## Density of TaAl2 (P6_222) as a function of pressure

Target: a density of 7.89 g/cm³ (within 0.04 g/cm³) for TaAl2 (P6_222). The pressure is varied and each setting is calculated with EAM in LAMMPS 22 Jul 2025. Calculations are available only at 0, 4, 8, 12 and 16 GPa.

A first calculation at 12 GPa yields 8.11 g/cm³. So far the value is too high. It is known that pressure raises the density. Accordingly 8 GPa is tried next and yields 7.91 g/cm³. The result lies within the tolerance, and the search stops here.